**Search among crystals that contain germanium for a crystal with a given maximum zone-centre phonon frequency without LO shift**

Which of 9 crystals that contain germanium has a maximum zone-centre phonon frequency without LO shift of 761.93 cm⁻¹ within 20.00 cm⁻¹? The maximum zone-centre phonon frequency without LO shift is calculated with SevenNet-l3i5 in SevenNet 0.13.0, one candidate at a time.

Previously calculated mean nearest-neighbour distances of the candidates are given in the table below.

| candidate | mean nearest-neighbour distance (Å) |
|---|---|
| RuSiGe (half-Heusler) | 2.51 |
| BeGeAs2 (R3m) | 2.32 |
| CdGeP2 (I-42d) | 2.42 |
| Mg2GeSnO6 (C2/m) | 2.00 |
| SiGe7 (Pmm2) | 2.45 |
| Sr6SiGeO2 (Imm2) | 2.69 |
| Si3Ge3N8 (R3) | 1.78 |
| Sc2SiGeO7 (Cm) | 1.76 |
| CrGeO4 (Cmmm) | 1.90 |

Earlier results for crystals that contain germanium show that those with a larger mean nearest-neighbour distance mostly have a lower maximum zone-centre phonon frequency without LO shift, which guides the choice.

First, SiGe7 is calculated, giving 336.85 cm⁻¹. Since the result is too low, we turn to a smaller mean nearest-neighbour distance and take CrGeO4 (1.90 Å). It gives 716.80 cm⁻¹. The straight line through the last two results reaches the target near a mean nearest-neighbour distance of 1.83 Å. The nearest candidate left is Si3Ge3N8 (1.78 Å), with 890.78 cm⁻¹. The search ended with no match. The guiding rule and the results so far place the mean nearest-neighbour distance of the wanted crystal between 1.78 Å and 1.90 Å. No untried candidate lies in this interval. Closest result: CrGeO4, with 716.80 cm⁻¹.